**Selecting among crystals that contain platinum by bulk modulus**

Among 11 crystals that contain platinum, one with a bulk modulus of 230 GPa, to within 6 GPa, is sought. Each candidate is calculated in turn with AM05 in VASP. Earlier calculations give the volume per atom for every candidate, as listed below.

```
candidate     structure  volume per atom (Å³)
MnPt3        Cu3Au type                14.411
Co3Pt        Cu3Au type                11.649
NiPt3        Cu3Au type                13.877
ScPt3        Cu3Au type                15.360
PtSn2          fluorite                22.316
ThPtSn     half-Heusler                25.417
Ni3Pt        Cu3Au type                11.596
NaPt2       cubic Laves                17.378
In2Pt      antifluorite                21.532
CoPt3        Cu3Au type                13.921
PtAs          NiAs type                17.471
```

Among crystals that contain platinum, a larger volume per atom has mostly gone with a lower bulk modulus in earlier results. The search uses this to pick the next candidate. The first candidate is Ni3Pt, with a bulk modulus of 237 GPa. Since the value is above the target, Co3Pt is chosen for its larger volume per atom of 11.649 Å³. Its result is 237 GPa. The result exceeds the target. NiPt3, whose volume per atom is larger at 13.877 Å³, follows and gives 273 GPa. Contrary to the rule, NiPt3 leads away from the target. The volume per atom alone does not decide the outcome, and the search continues. With the value too high, the next candidate is NaPt2, with a larger volume per atom (17.378 Å³). It yields 140 GPa. Linear estimation places the target at a volume per atom near 15.009 Å³. Among the candidates left, ScPt3 lies nearest, at 15.360 Å³, and its result is 227 GPa. The crystal matches the target of 230 GPa. The search ends after five runs.